Aim: to find the biaxial strain in the (110) plane at which the density of CuAg3I4 (P-43m) reaches 5.350 g/cm³, within 0.005 g/cm³. Method: GFN1-xTB calculations in tblite 0.8.0. No setting other than 0, +0.8, +1.6 and +2.4 % can be used in the runs.

First setting: 0 %. Result: 5.422 g/cm³. The current result is too high. It is known that stretching a crystal usually lowers its density, so the search moves to +0.8 %, where the value is 5.385 g/cm³.

A straight line through the last two runs reaches the target at about +1.56 %. The nearest available setting is +1.6 %, which gives 5.351 g/cm³. This meets the target of 5.350 g/cm³ within the tolerance, and the search stops here.